Search over the share of Cl replaced by Br for a specified volume per atom in TiCl4 (C2/c)

This workflow searches for the share of Cl replaced by Br that brings the volume per atom of TiCl4 (C2/c) to 24.256 Å³ (tolerance 0.200 Å³). Each run is an r2SCAN+D3(BJ) calculation in VASP 6.6.1. Calculations can be carried out only at 0, 25, 50, 75 and 100 %, so any answer is restricted to these settings.

Starting at 25 % gives a value of 25.749 Å³. Too high. A single run cannot indicate the direction of change, so we try 0 % next, which gives 24.333 Å³. With 24.333 Å³ at 0 %, the target of 24.256 Å³ is met and the search stops after two runs.